We searched 9 crystals that contain antimony for one with a bulk modulus of 172.7 GPa (within 5.0 GPa). Candidates were calculated one after another with r2SCAN in the unnamed plane-wave code. The table below lists the volume per atom of each candidate, taken from earlier calculations.

| candidate | volume per atom (Å³) |
|---|---|
| GaIn3SbP3 (R3m) | 26.43 |
| Mo2SbP (P-6m2) | 16.83 |
| MgZnSi2Sb2As2 (C2) | 25.50 |
| AlGaInSb3 (P6_3mc) | 31.12 |
| InSb (P4/mmm) | 27.19 |
| Ca4BiSbO (I4mm) | 26.10 |
| VFeSb (half-Heusler) | 15.86 |
| Sc2BiSbS4 (C2) | 24.28 |
| Ga4SbAs2P (P-42m) | 23.54 |

We used a trend from earlier results for crystals that contain antimony: those with a larger volume per atom mostly have a lower bulk modulus.

A first calculation for MgZnSi2Sb2As2 gave 59.4 GPa. This was too low, so a crystal with a smaller volume per atom came next: VFeSb, whose volume per atom is 15.86 Å³. It gave 175.1 GPa. This crystal met 172.7 GPa, which ended the search after two runs.